**Search for a given maximum instantaneous d-shell moment among crystals that contain nickel**

The aim is to identify, among 14 crystals that contain nickel, a crystal whose maximum instantaneous d-shell moment is 1.374 μB within 0.070 μB. Calculations with PBEsol+DMFT in w2dynamics are performed on one candidate at a time. The calculations rest on crystal structures obtained beforehand by relaxation with r2SCAN. The calculations assume a paramagnet at 600 K.

The maximum lasting d-shell moments of the candidates are known from previous calculations and are given below.

| candidate | max. lasting moment of a d shell (μB) |
|---|---|
| NiPdSn4 (P4/mmm) | 0.058 |
| NiGe (CsCl type) | 0.044 |
| In3Ni2 (P-3m1) | 0.033 |
| Al2FeNi5 (I4/mmm) | 2.207 |
| MnNi6Sn (P4/mmm) | 3.478 |
| Ni2Si (antifluorite) | 0.066 |
| ZrInNi2 (P6_3/mmc) | 0.060 |
| NiPbO2 (Cmcm) | 1.761 |
| NiCu3Se2S2 (Cmm2) | 0.176 |
| In2NiAgAu (P3m1) | 0.116 |
| Ni3Ge (P6_3/mmc) | 0.078 |
| Fe2NiSn (F-43m) | 2.524 |
| Ga2Ni9Ge (P-3m1) | 0.151 |
| NiAsO4 (I4_1md) | 0.844 |

Prior results for crystals that contain nickel suggest that the maximum instantaneous d-shell moment is mostly larger where the maximum lasting d-shell moment is larger, and the search makes use of this relation. The initial candidate, ZrInNi2, gives a value of 1.015 μB. Because this value is below the target, the next calculation concerns NiAsO4, whose maximum lasting d-shell moment is larger, at 0.844 μB. It returns 1.410 μB. The value lies within the tolerance of the target, and the crystal sought has been identified after two runs.